Worked example: tuning the density of MgGeN2 (P3m1) through the strain along [0001] under uniaxial stress

Problem: at which strain along [0001] under uniaxial stress does the density of MgGeN2 (P3m1) reach 4.137 g/cm³, within 0.004 g/cm³? We answer this with PW91 calculations in SIESTA. Calculations are available only at the following settings: -1.6, -0.8, 0, +0.8 and +1.6 %.

A first calculation at 0 % returns 4.115 g/cm³. Physics tells us that stretching a crystal usually lowers its density. With the current value too low, the search moves to -1.6 %, which gives 4.158 g/cm³.

The linear estimate from the last two runs is about -0.82 %. Taking the nearest setting, -0.8 %, we find 4.137 g/cm³. That value lies close enough to the target of 4.137 g/cm³, and the search stops after three runs.